This search asks which of 14 crystals of space group I-42m reaches a median optical transition energy of 6.73 eV, within 0.10 eV. The median optical transition energy is computed for a single candidate at each step, with r2SCAN in VASP. Here is the band gap of each candidate, as found in earlier calculations.

| candidate | band gap (eV) |
|---|---|
| ZnCu2GeS4 | 0.79 |
| ZnBeSi2As4 | 0.79 |
| CdCu2SiSe4 | 0.75 |
| Mg2InAgS4 | 2.22 |
| Li2GaInS4 | 2.56 |
| ZnBeSn2As4 | 0.47 |
| ZnCu2SiSe4 | 0.81 |
| CdCu2SiTe4 | 0.74 |
| CdCu2GeSe4 | 0.15 |
| GaInAg2S4 | 0.86 |
| Zr3HfO8 | 4.69 |
| Mg2GaAgS4 | 2.62 |
| Cu2HgGeS4 | 0.32 |
| GaInCu2S4 | 0.61 |

Earlier results give us a hint for crystals of space group I-42m. Those whose band gap is larger mostly have a median optical transition energy that is higher, so we pick candidates with that in mind.

1. Our first calculation is for Li2GaInS4, and it gives a median optical transition energy of 6.97 eV.
2. We need to come down, so we try a smaller band gap: Mg2InAgS4 at 2.22 eV, which gives 6.78 eV.

With this result within the tolerance, we have found our crystal after two runs in total.